### Finding the share of B replaced by Al at which BN (zinc blende) reaches a target Young's modulus

We sought the share of B replaced by Al at which the Young's modulus of BN (zinc blende) reaches 360 GPa, within 20 GPa, using PBEsol calculations in Quantum ESPRESSO. Only the settings 0, 25, 50, 75 and 100 % are accessible in the present set of runs.

At 50 %, the initial calculation yields 438 GPa. The value exceeds the target, and with a single run the direction is unknown. At 100 %, a second calculation gives 298 GPa. A straight line through the last two runs reaches the target at about 78 %. The nearest available setting, 75 %, gives 360 GPa. The result agrees with the target of 360 GPa within the tolerance, so the search stopped here.